Finding the pressure that gives HfTiVN3 (P3m1) its target lattice parameter a

The question for HfTiVN3 (P3m1) is at which pressure its lattice parameter a reaches 2.990 Å, within 0.003 Å. We answer it with PBEsol calculations in Quantum ESPRESSO 7.5. Keep in mind that the calculations can only be done at 0, 4, 8 and 16 GPa.

We start at 0 GPa and get 3.039 Å. So far the result is too high. We know that pressure usually shortens the lattice parameters, so that points to 8 GPa as the next setting. It gives 3.012 Å. The straight line through the two most recent runs hits the target around 14.5 GPa. At 16 GPa, the nearest available setting, we get 2.988 Å. Close enough to the target of 2.990 Å, so we are done after three runs.